# Target elastic constant C33 among crystals of space group I-4m2

Goal: an elastic constant C33 of 416.17 GPa ± 10.00 GPa among 12 crystals of space group I-4m2. Candidates are calculated one by one (PET-MAD-S 1.6, UPET).

From earlier calculations, the candidates have the following volumes per atom.

```
candidate,volume per atom (Å³)
AlGa2P3,20.3
MgZn2SeS2,21.6
Mg2Zn2HgSe5,25.5
Al3AsP2,21.3
MgHg4Te3Se2,32.4
Nb4CN2,12.3
Ga2InB2As5,19.8
AlGa2As2P,22.0
Zn3Te2Se,26.5
Si3GeSn2,25.3
GaIn2SbAs2,28.5
AlB2PN2,9.4
```

In earlier results for crystals of space group I-4m2, volumes per atom and elastic constants C33 mostly move in opposite directions, a larger volume per atom going with a lower elastic constant C33. This guides the choice.

For Nb4CN2, tried first, the elastic constant C33 comes out at 403.49 GPa. Too low. Next is AlB2PN2, whose volume per atom is smaller (9.4 Å³). Result: 417.66 GPa. The result meets 416.17 GPa within the tolerance, and this crystal is the one looked for.